**Search over pressure for a target change in volume per atom in Zr3Fe4Sb2 (P-62m)**

The question addressed here is what pressure gives Zr3Fe4Sb2 (P-62m) a change in volume per atom of −1.009 %, within 0.100 %. It is answered by a sequence of PET-OMAD-S calculations in UPET. Calculations are available only at the following settings: 1.5, 3, 4.5 and 6 GPa.

The search begins at 4.5 GPa, where the result is −2.920 %. This is below the target. Since a single run does not show which direction to take, a second run is made at 6 GPa. It gives −3.782 %. A linear estimate based on the last two results places the target near 1.2 GPa. The closest setting that can be used is 1.5 GPa, and it yields −1.038 %. The deviation from the target is within the tolerance, and the search stops here.